This example asks at which pressure the mean nearest-neighbour distance of Li2TiMoO6 (P4/mmm) equals 1.963 Å, to within 0.003 Å. We answer it by calculations in UPET 0.3.1 with PET-MAD-S 1.6. Calculations are available only at the following settings: 0, 5, 10 and 20 GPa.

We start at 20 GPa and obtain 1.927 Å.

The value so far is too low. Since pressure usually brings the atoms closer together, the next setting should lie on the side this indicates, so we try 10 GPa. It gives 1.950 Å.

A linear estimate from the last two runs puts the target at about 4.3 GPa. The nearest setting we can use is 5 GPa, and it gives 1.963 Å.

That is close enough to 1.963 Å, and the search stops after three runs.